Young's modulus of HgSe (zinc blende) as a function of share of Se replaced by S

Aim: to find the share of Se replaced by S at which the Young's modulus of HgSe (zinc blende) reaches 52.4 GPa, within 0.6 GPa. Method: Stillinger-Weber calculations in LAMMPS. Calculations can be carried out at the following settings only: 0, 25, 50, 75 and 100 %.

An initial run at 100 % returns 65.0 GPa. The first run used an end setting of the range and its result was too high, so only settings on one side remain. The next is 75 %, which gives 60.8 GPa. The last two runs, joined by a straight line, place the target at about 25 %. At 25 %, the nearest setting available, the result is 53.5 GPa. The step went in the right direction but not far enough, so the next run is at 0 %, further on. It gives 50.3 GPa. At this point the search stops without success. The results for the adjacent settings 0 % and 25 % lie on either side of the target of 52.4 GPa, but neither is within the tolerance. Setting 25 % is the closer, with 53.5 GPa. Drawing a straight line between the two results gives about 16 % for the target.

The table below records every run in the sequence in which it was made.

| share replaced (%) | Young's modulus (GPa) |
|---|---|
| 100 | 65.0 |
| 75 | 60.8 |
| 25 | 53.5 |
| 0 | 50.3 |